For LiInBi8Te14 (P2/m), we seek the share of Bi replaced by Sb that yields a mean nearest-neighbour distance of 3.00 Å to within 0.01 Å, by means of LDA calculations in SIESTA. The settings considered here are limited to 0, 12.5, 50 and 87.5 %.

Starting at 0 %, we obtain 3.03 Å. The starting setting lay at the end of the available range and produced a value that was too high. Only settings on one side are thus admissible, and 12.5 %, tested next, gives 3.02 Å. From a linear estimate through the last two points, the target should lie at roughly 38 %. At 50 %, the closest available setting, we obtain 3.00 Å. Agreement with 3.00 Å is thus achieved within the tolerance, concluding the search after three runs.